# Selecting from crystals that contain zirconium on the basis of band gap

Among 9 crystals that contain zirconium, the aim is to find one with a band gap of 1.211 eV, within 0.050 eV, by calculating the band gap with r2SCAN+D3(BJ) in VASP for one candidate after another. Already known for each candidate is the mean atomic mass, given in the following table.

| candidate | mean atomic mass (u) |
|---|---|
| ZrHf2Se2S4 (C2/m) | 82 |
| Zr3TaSe8 (P2/m) | 91 |
| ZrTaW2Se5S3 (Pm) | 94 |
| ZrHfSn2S8 (Pm) | 64 |
| ZrTaSn2Se8 (P2/m) | 95 |
| ZrSn2SeS5 (P3m1) | 63 |
| ZrHfTi2Te8 (P2/m) | 116 |
| Zr3Hf2S10 (C2/m) | 63 |
| Zr3HfS8 (C2/m) | 59 |

Among crystals that contain zirconium, a higher mean atomic mass has mostly gone with a smaller band gap in earlier results, and this guides the search.

To begin with, ZrTaSn2Se8 is calculated and yields 0.000 eV.

Since the result is too low, the next candidate has a lower mean atomic mass. This is Zr3HfS8, at 59 u, and it gives 1.185 eV.

Since this is within the tolerance of the target value, this crystal is the one that was looked for, found after two runs.